### Setting the lattice parameter c of In2O3 (R-3c) by share of In replaced by Ga

The target is a lattice parameter c of 14.562 Å for In2O3 (R-3c), within 0.050 Å. To find the share of In replaced by Ga that gives it, runs with PBEsol in Quantum ESPRESSO 7.5 were made. At present, runs can be set up at 0, 25, 50, 75 and 100 % only.

At 75 %, the first run gives 13.679 Å. With the value below the target and only one run so far, a second run at 25 % is needed. It yields 14.214 Å.

Moving further in the same direction, to 0 %, yields 14.536 Å. The target of 14.562 Å is met within the tolerance, and no further runs are needed.